# Volume per atom of HfSnO4 (Cmmm) as a function of strain along [001] under uniaxial stress

The aim here is to find the strain along [001] under uniaxial stress at which HfSnO4 (Cmmm) has a volume per atom of 12.285 Å³, within 0.010 Å³. The volume per atom was calculated with PBEsol in VASP. The setting can take only the values -2.4, -1.2, 0, +1.2 and +2.4 %, and no other values were available for the calculations.

Starting at +2.4 %, we obtain 12.404 Å³. At this point the value is too high. It is known that stretching a crystal usually gives it more volume. Following this, we chose 0 %, which gives 12.307 Å³. The last step went in the right direction but not far enough, so the next run goes further, to -1.2 %. It gives 12.258 Å³. The search ends without a setting that satisfies the tolerance. Although the target of 12.285 Å³ falls between the results at -1.2 % and 0 %, both miss it by more than the tolerance. The nearer result is that of 0 %, at 12.307 Å³, and interpolating linearly gives about -0.5 %.